Searching crystals of space group R-3m for a target basal-plane product of resistivity and mean free path

The search covers 13 crystals of space group R-3m, looking for a basal-plane product of resistivity and mean free path of 14.5 ×10⁻¹⁶ Ω m² with a tolerance of 0.7 ×10⁻¹⁶ Ω m². Each candidate is calculated separately with PBEsol in Quantum ESPRESSO.

Earlier calculations provide the volume per atom of all candidates, as summarized below.

```json
[
  {"candidate": "Li3In2", "volume per atom (Å³)": 18.465},
  {"candidate": "Li3Al2", "volume per atom (Å³)": 15.870},
  {"candidate": "Mg2InN", "volume per atom (Å³)": 16.761},
  {"candidate": "AlNiCu2", "volume per atom (Å³)": 11.880},
  {"candidate": "RhIr", "volume per atom (Å³)": 13.784},
  {"candidate": "Ca2N", "volume per atom (Å³)": 23.195},
  {"candidate": "CuRh", "volume per atom (Å³)": 12.612},
  {"candidate": "SrSi2", "volume per atom (Å³)": 24.232},
  {"candidate": "FeNi", "volume per atom (Å³)": 10.767},
  {"candidate": "CoAg", "volume per atom (Å³)": 13.744},
  {"candidate": "IrRu", "volume per atom (Å³)": 13.697},
  {"candidate": "Ag", "volume per atom (Å³)": 16.678},
  {"candidate": "AlNi", "volume per atom (Å³)": 12.182}
]
```

For crystals of space group R-3m, earlier results link a larger volume per atom with a larger basal-plane product of resistivity and mean free path in most cases, which indicates where to look next. For CuRh, the first candidate, the result is 4.8 ×10⁻¹⁶ Ω m². Since the result falls short of the target, the next choice is Ag, whose volume per atom of 16.678 Å³ is larger. It yields 8.3 ×10⁻¹⁶ Ω m². From a linear estimate, the target should correspond to a volume per atom of about 23.881 Å³. Next is SrSi2, whose volume per atom of 24.232 Å³ is nearest to that, giving 43.7 ×10⁻¹⁶ Ω m². A linear estimate from the last two results places the target near a volume per atom of 18.001 Å³. The closest remaining candidate is Li3In2 (18.465 Å³), which yields 14.9 ×10⁻¹⁶ Ω m². This crystal is the one sought, which ends the search after four runs.